For Zr3N2O3 (Cmcm), we look for the biaxial strain in the (001) plane that brings the volume per atom to 15.02 Å³, within 0.03 Å³. Each setting is calculated with SevenNet-0, using SevenNet 0.13.0. The calculations are limited to -1.2, 0, +1.2 and +2.4 %, and no other settings are possible.

A first calculation at -1.2 % gives 14.59 Å³.

The value so far is too low. Since stretching a crystal usually gives it more volume, the next setting should lie on the side that corrects this, so the next run uses 0 %. It gives 14.79 Å³.

A linear estimate through the two latest runs points to about +1.4 %. Taking the nearest setting, +1.2 %, we obtain 15.00 Å³.

Since this lies within the tolerance, the setting is accepted and the search ends.